Aim of these runs: find the share of P replaced by N at which the volume per atom of ZrP (rock salt) comes to 16.36 Å³ within 0.30 Å³. Method: PBEsol, program: Quantum ESPRESSO. Runs are possible at 0, 25, 50, 75 and 100 % only, so I have to work with those points.

I start at 100 %, which gives 11.78 Å³. With the first run at an end of the range and its value too low, only settings on one side remain. I tried 75 % and got 13.42 Å³. From a straight line through the last two runs the target should lie at about 30 %. At 25 %, the closest I can use, I get 16.52 Å³. This is close enough to 16.36 Å³, and the search ends.